The band gap of AlIn3O6 (R3) as a function of biaxial strain in the (10-10) plane

At what biaxial strain in the (10-10) plane is the band gap of AlIn3O6 (R3) equal to 2.01 eV, within 0.01 eV? We settle this with PBE calculations in CP2K. The geometries come from an earlier relaxation with LDA. In this set of calculations, runs are possible at -2, -1, 0, +1 and +2 % and nowhere in between.

We start at 0 % and get 1.94 eV.

This lies below the target. To see which way the value moves, we run at -2 % as well and get 2.01 eV. That is within the tolerance, so the search ends here after two runs.